The question is which strain along [010] under uniaxial stress gives GeSe (Pnma) a band gap of 1.488 eV, allowing 0.006 eV. It is settled by HSE06 calculations in VASP. All structures were first relaxed with r2SCAN+rVV10. Calculations are available only at the following settings: -1, -0.5, 0, +0.5 and +1 %.

At 0 %, the starting point, the result is 1.430 eV. The result falls short of the target. To find the direction, a second run follows at +1 % and yields 1.486 eV. Here the result is close enough to 1.488 eV to fall within the tolerance, which ends the search.